The task is to find, among 13 point defects in crystals that contain selenium, a crystal with a change in volume per atom of 0.840 %, within 0.070 %. Candidates are calculated one after another with MACE-MPA-0+D3(BJ) in MACE.

Earlier calculations give the distance to the site's neighbours for each candidate, as shown below.

| candidate | crystal structure | defect | mean distance to neighbours (Å) |
|---|---|---|---|
| W3MoTe2Se6 | P3m1 | As-doped, cell of 48 atoms | 2.54 |
| W3MoSe6S2 | P3m1 | 16.7% Sb | 2.82 |
| In4Te2SeS | P3m1 | 25% Bi, −3% biaxial strain in the (0001) plane | 2.95 |
| GaInSe2 | P-6m2 | Zn-doped, cell of 32 atoms | 2.52 |
| Mg2GaCuSe4 | I-42m | As-doped, cell of 40 atoms | 2.44 |
| Cd3SeS2 | P3m1 | 16.7% Cl | 2.76 |
| In3AgP2Se2 | P-4m2 | Pb-doped, cell of 32 atoms | 2.68 |
| In2SeS | P3m1 | Zn-doped, cell of 32 atoms | 2.53 |
| W2Mo2Te3Se5 | P3m1 | V-doped, cell of 36 atoms | 2.58 |
| Sb2TeSe2 | R3m | Bi-doped, cell of 35 atoms | 2.95 |
| Hf4TeSe7 | Pm | P-doped, cell of 24 atoms | 2.51 |
| Mo2Se3S | P3m1 | Re-doped, cell of 24 atoms | 2.51 |
| Sn4Se3S5 | Cm | Cl-doped, cell of 24 atoms | 2.76 |

Earlier results for point defects in crystals that contain selenium show that those with a larger distance to the site's neighbours mostly have a larger change in volume per atom. This guides the choice of the next candidate.

1. Starting with Zn-doped GaInSe2, the change in volume per atom is found to be -0.631 %.
2. The result falls short of the target. The next candidate therefore has a larger distance to the site's neighbours: In4Te2SeS with 25% Bi (2.95 Å), which gives 0.843 %.

This crystal is therefore the one that was sought, and the search ends here.